This search looked among 12 crystals that contain zinc for one with a shear modulus of 14 GPa, within 2 GPa. Candidates were calculated one after another using MACE-MPA-0+D3(BJ) in MACE.

Before the search, the mean nearest-neighbour distance of each candidate was already known from earlier calculations:

| candidate | mean nearest-neighbour distance (Å) |
|---|---|
| Zn3Cd2HgS6 (Pm) | 2.393 |
| Na4Zn2GeSnO8 (P-1) | 2.103 |
| Zn2Cd2Te3Se (R3m) | 2.660 |
| ZnBeHgTe3 (Cm) | 2.539 |
| ZnBe3Se3S (R3m) | 2.199 |
| ZnHg4Te5 (I-4m2) | 2.787 |
| Zn2Al2GaInO8 (C2/m) | 1.965 |
| Zn2SiSnO6 (R3) | 1.886 |
| La2ZnO4 (I4/mmm) | 2.138 |
| MgZnFeH6 (F-43m) | 1.697 |
| ScZn2Al2InO8 (C2/m) | 1.976 |
| MgZn5O6 (R3) | 1.981 |

Candidates were chosen using a trend seen in earlier results for crystals that contain zinc, where a larger mean nearest-neighbour distance mostly came with a lower shear modulus.

1. First, ScZn2Al2InO8 was calculated, giving 76 GPa.
2. The result was above the target, and the next candidate was chosen with a larger mean nearest-neighbour distance. This was ZnHg4Te5 (2.787 Å), which gave 14 GPa.

The search ended here, since this crystal was the one being looked for.